# Screening films with (110) faces for a target ionisation energy

Using VASP 6.6.1 with PBE+D3(BJ), I went through 12 films with (110) faces one at a time to find one with an ionisation energy of 8.2 eV, within 0.1 eV. The geometries used here were relaxed with PBEsol first. Here is the band gap for each candidate, taken from earlier calculations.

| candidate | crystal structure | film | band gap (eV) |
|---|---|---|---|
| Na3Ag2I5(110) | – | 11 Å, Ag at the surface | 1.81 |
| SiC(110) | zinc blende | 7.7 Å, H-capped | 2.06 |
| SiO2(110) | I-42d | 8.8 Å | 3.69 |
| Cu5Cl3F2(110) | – | 9 Å, F at the surface | 0.70 |
| GeSn(110) | zinc blende | 10.8 Å, H-capped | 0.52 |
| ZnTe(110) | zinc blende | 19.3 Å | 1.60 |
| CdGeAs2(110) | I-42d | 8.4 Å | 0.57 |
| GaCuSe2(110) | I-42d | 7.9 Å | 1.12 |
| GeO2(110) | C222_1 | 13.2 Å | 0.70 |
| CdSe(110) | zinc blende | 6.5 Å | 1.52 |
| ZnCdTe2(110) | I-42d | 11.1 Å | 1.56 |
| Na2BrCl(110) | P4/mmm | 8.7 Å | 4.66 |

For films with (110) faces, previous results show the ionisation energy is mostly higher where the band gap is larger. We use this to pick the next candidate. I started with Na3Ag2I5(110), which gives an ionisation energy of 6.2 eV. The result is below the target, so the next candidate should have a larger band gap. SiO2(110) has 3.69 eV and comes out at 8.2 eV. So this crystal is the one, and no further candidates need checking.